The lattice parameter a of Si2C3 (Imma) should come to 2.5776 Å, within 0.0010 Å. The pressure that achieves this is sought with PBEsol in Quantum ESPRESSO. Runs are possible only at 0, 3, 6 and 9 GPa.

Run one: 3 GPa, giving 2.5702 Å.

Because pressure usually shortens the lattice parameters, a value that is too low calls for a move toward 0 GPa. There the result is 2.5778 Å.

That is within the tolerance of the target, so the search ends.

By interpolation between runs, about 0.08 GPa would give exactly 2.5776 Å.